Finding a crystal with a chosen surface energy among films that contain calcium

Which of these 10 films that contain calcium has a surface energy of 0.9 J/m², within 0.1 J/m²? The surface energy is calculated for one candidate at a time with PBE in GPAW 26.7.0. From earlier calculations, we already know the mean nearest-neighbour distance of every candidate. The table lists them.

```
candidate         crystal structure   film  mean nearest-neighbour distance (Å)
CaBe2Ge2(100)                P4/nmm  6.1 Å                                 2.49
Sr3Ca(111)               Cu3Au type  3.4 Å                                 4.18
CaLaAlO4(100)                  I4mm  9.3 Å                                 2.03
CaMgF4(010)                    Cmmm  7.1 Å                                 2.06
CaGa2(11-20)                 P6/mmm  6.5 Å                                 2.79
Ca6MgAu(010)                   C2/m  8.7 Å                                 3.14
Ca2TeSe(11-20)                 R-3m  6.5 Å                                 3.00
CaZn2As2(11-20)               P-3m1  6.3 Å                                 2.59
CaGa2GeTe(11-20)             P6_3mc  6.4 Å                                 2.67
CaPbB4C4(100)                  I422  5.4 Å                                 1.68
```

For films that contain calcium, the mean nearest-neighbour distance and the surface energy have mostly moved in opposite directions in earlier results. So we pick candidates with that in mind. First up is CaPbB4C4(100), with a surface energy of 1.9 J/m². That is above the target. A crystal with a larger mean nearest-neighbour distance should help, so Ca6MgAu(010) (3.14 Å) is next, giving 0.4 J/m². The linear estimate is a mean nearest-neighbour distance of about 2.65 Å. CaGa2GeTe(11-20), whose mean nearest-neighbour distance is 2.67 Å, comes nearest and gives 0.6 J/m². Drawing a straight line through the last two results, the target should lie near a mean nearest-neighbour distance of 1.96 Å. The closest remaining candidate is CaLaAlO4(100) (2.03 Å), which gave 1.2 J/m². By a linear estimate, the target needs a mean nearest-neighbour distance of about 2.35 Å. Among the remaining crystals, CaBe2Ge2(100) is closest at 2.49 Å. Its result is 0.9 J/m². That fits the target of 0.9 J/m². The crystal is found after five runs.